**Screening of crystals of two elements by density**

Search over 12 crystals of two elements. Target density: 4.172 g/cm³ within 0.300 g/cm³. Each candidate is a separate CHGNet 0.3.0 calculation in the chgnet package.

Already available for all candidates: the mean atomic mass.

| candidate | mean atomic mass (u) |
|---|---|
| Mg2Ge (antifluorite) | 40.41 |
| Co2Ir (I4/mmm) | 103.36 |
| Nb5C6 (P6_3/mcm) | 48.78 |
| VN (zinc blende) | 32.47 |
| CaTl3 (Cu3Au type) | 163.30 |
| TiO2 (Pbca) | 26.62 |
| ZnSe (P6_3mc) | 72.18 |
| HfSi (Pnma) | 103.29 |
| Ba4Bi3 (I-43d) | 168.04 |
| MgSe (rock salt) | 51.64 |
| HfC (P6_3mc) | 95.25 |
| FePb (P2_13) | 131.52 |

The search relies on earlier results for crystals of two elements. In these, the density is mostly higher where the mean atomic mass is higher.

First: FePb. Result: 11.138 g/cm³. That is too high. Next comes a crystal with a lower mean atomic mass: VN, at 32.47 u. It gives 4.840 g/cm³. The value is too high, so the search moves to a lower mean atomic mass. TiO2 has 26.62 u, and its result is 4.002 g/cm³. This crystal fits. The search is complete after three runs.